For InP (zinc blende), the biaxial strain in the (001) plane that gives a mean nearest-neighbour distance of 2.5686 Å, within 0.0010 Å, is sought with CHGNet 0.3.0 calculations in the chgnet package. The search is limited to runs at -3, -1.5, 0, +1.5 and +3 %.

A first calculation at 0 % yields 2.5797 Å.

So far the result is too high, and stretching a crystal usually moves its atoms apart. The search therefore moves to −3 %: 2.5689 Å. The result lies within tolerance, and the search is complete after two runs.